# Tuning the lattice parameter c of SnH20Se2C8Cl4 (P2_1/c) by pressure

Target: a lattice parameter c of 10.009 Å (within 0.020 Å) for SnH20Se2C8Cl4 (P2_1/c). The pressure is varied and each setting is calculated with r2SCAN+D3(BJ) in the unnamed plane-wave code. The answer is limited to the computed settings, which are 0, 0.5, 1 and 2 GPa.

First run: 0 GPa, giving 10.202 Å. The last result is too high. As pressure usually shortens the lattice parameters, the next candidate is 0.5 GPa, whose run gives 10.077 Å. A linear estimate through the last two points gives about 0.77 GPa, so the next run is at 1 GPa. It yields 10.013 Å. The result meets the target of 10.009 Å within the tolerance. The search is complete.